The question is which of 8 point defects in crystals that contain indium has a maximum gap near the Fermi level of 0.26 eV to within 0.05 eV. The maximum gap near the Fermi level is obtained candidate by candidate from r2SCANh calculations in the unnamed plane-wave code. From earlier calculations, the change in volume per atom of each candidate is already known, and the values are listed below.

```
candidate   crystal structure                      defect  change in volume (%)
InAs              zinc blende                     12.5% B                -7.689
CrIn2TeO8                Cmmm   N-doped, cell of 24 atoms                 0.649
MgInAg2F7                Imma  Tl-doped, cell of 44 atoms                 0.739
ZnIn2SnAs4              I-42m   P-doped, cell of 32 atoms                -0.657
InCuSe2                 I-42d  Re-doped, cell of 32 atoms                -1.695
In3AgP2Se2              P-4m2  Tl-doped, cell of 32 atoms                 0.380
InN                  wurtzite  Na-doped, cell of 48 atoms                 0.769
GaInTe2                I4/mcm                     6.25% S                -1.141
```

Earlier results for point defects in crystals that contain indium show that those with a larger change in volume per atom mostly have a larger maximum gap near the Fermi level, and we use this to guide the choice of the next candidate.

The search starts with P-doped ZnIn2SnAs4, for which the result is 0.72 eV. The result is too high, so we pick Re-doped InCuSe2, which has a smaller change in volume per atom of -1.695 %. Its calculation gives 0.57 eV. Since the result is above the target, we turn to a crystal with a smaller change in volume per atom, namely InAs with 12.5% B (-7.689 %). It gives 0.27 eV. This crystal satisfies the target of 0.26 eV, which ends the search.